Among 11 crystals that contain hafnium, a crystal with a maximum atomic spin moment of 1.50 μB within 0.20 μB is sought. The maximum atomic spin moment is obtained for one candidate after another from PBE+U calculations in VASP. For each candidate, the volume per atom is already known from previous calculations and is listed below.

| candidate | structure | volume per atom (Å³) |
|---|---|---|
| HfNi2O4 | P2_1 | 11.75 |
| Hf2TlNiF11 | P-1 | 14.96 |
| HfNb2NiO8 | P2 | 11.89 |
| BaHfFe2O6 | R-3c | 15.57 |
| Gd2HfO5 | Cmcm | 16.32 |
| Sr2HfMnO6 | Fm-3m | 12.63 |
| LiHfNiO4 | Cmcm | 11.28 |
| Hf2NiAgF11 | C2/m | 14.87 |
| NaEuHf2F11 | I4/m | 12.98 |
| Na2HfCr3O8 | R-3m | 12.14 |
| HfCr2O5 | C2/c | 11.43 |

Previous results for crystals that contain hafnium suggest that a larger volume per atom is mostly accompanied by a larger maximum atomic spin moment. The next candidate is chosen on this basis.

1. For NaEuHf2F11, the first candidate, the calculated maximum atomic spin moment is 6.74 μB.
2. Since the result exceeds the target, the next candidate should have a smaller volume per atom. This is LiHfNiO4 (11.28 Å³), which gives 1.57 μB.

The crystal sought has thus been found after two runs.